## A search of crystals that contain yttrium for a specified formation energy

Which of 13 crystals that contain yttrium has a formation energy of -2.5050 eV/atom, within 0.1000 eV/atom? We calculated the formation energy with r2SCAN in the unnamed plane-wave code, one candidate at a time. For all candidates, the mean atomic mass is known in advance, as listed below.

```
candidate  structure  mean atomic mass (u)
La3YO          Pm-3m                   104
YAgS2        P-42_1m                    65
CaYFe2O5      P4/mmm                    36
YScSi2O7        C2/c                    27
KYNiO3          Imm2                    39
YScN2           Pmmn                    40
Y3Sb2S         P-3m1                    90
Y3CuN          Pm-3m                    69
YGaN2         P4/mmm                    47
YScAlInO6         R3                    37
YInPt2Bi      P4/nmm                   161
Y2GaInO6       P-6m2                    46
YSc3GaN5         R3m                    36
```

Among crystals that contain yttrium, a higher mean atomic mass has mostly been found together with a higher formation energy in earlier results, and the selection of candidates was guided accordingly. The calculation for La3YO, taken first, gives -1.2361 eV/atom. With the value above the target, the search moved to YGaN2, a crystal with a lower mean atomic mass (47 u), which gives -0.7924 eV/atom. The result for YGaN2 runs counter to the rule of thumb, and the mean atomic mass therefore cannot be the only consideration. To lower the result, we selected a crystal with a lower mean atomic mass: CaYFe2O5, at 36 u. Its calculation yields -2.4480 eV/atom. This agrees with the target of -2.5050 eV/atom within the tolerance, so this crystal is the one sought, identified after three runs.